# The band gap of crystals that contain tin: a search for a given value

To identify which of 16 crystals that contain tin reaches a band gap of 0.57 eV within 0.10 eV, the band gap is calculated candidate by candidate with LDA as implemented in GPAW. The crystal structures had previously been relaxed with r2SCAN. The following table gives the mean atomic mass of every candidate, which is known in advance.

| candidate | structure | mean atomic mass (u) |
|---|---|---|
| Si2GeSnO8 | P3m1 | 31.29 |
| K2SnCl6 | P2_1/c | 45.51 |
| SnSiO4 | Pmmm | 35.13 |
| KSnAs | P6_3mc | 77.58 |
| SnSeS | P4/mbm | 76.58 |
| ZnSnO2 | Imma | 54.02 |
| GeSnO4 | Pmmm | 42.56 |
| HfSi2SnO8 | Imm2 | 40.11 |
| HfSi2Ge4SnO16 | Cm | 37.49 |
| SrAl2SnO6 | R32 | 35.63 |
| Si5Sn2Pb | Cmm2 | 73.13 |
| Si3Sn | Cmcm | 50.74 |
| ZrSnS4 | Imma | 56.36 |
| Be2SiSnAs4 | I-4 | 58.06 |
| SnSiO4 | I-4 | 35.13 |
| Sn4Se5S3 | Cm | 80.49 |

In earlier results for crystals that contain tin, crystals with a higher mean atomic mass were mostly found to have a smaller band gap, and this was taken into account in choosing the next candidate.

1. The first candidate is SnSiO4 (Pmmm), for which a band gap of 1.78 eV is obtained.
2. The value is too high, and ZnSnO2, having a higher mean atomic mass of 54.02 u, is therefore examined. It gives 1.39 eV.
3. This result is too high, so a crystal with a higher mean atomic mass is taken next: Si5Sn2Pb, with a mean atomic mass of 73.13 u. It gives 0.00 eV.
4. The result lies below the target. Accordingly, Be2SiSnAs4, whose mean atomic mass of 58.06 u is lower, is calculated next and gives 0.62 eV.

This crystal is therefore the one that was sought, and the search was concluded after four runs.